The task is to find the strain along [0001] under uniaxial stress at which Zr10SiSb6As (P-31m) has a volume per atom of 20.26 Å³, within 0.02 Å³, using LDA calculations in VASP. Not every setting is open to calculation. Runs can be carried out at -1, 0, +1 and +2 % only.

A first calculation is made at -1 %. It returns 20.04 Å³. The result so far is too low, and physics points the way: stretching a crystal usually gives it more volume. Moving accordingly to +1 % gives 20.25 Å³. Close enough: the search is complete.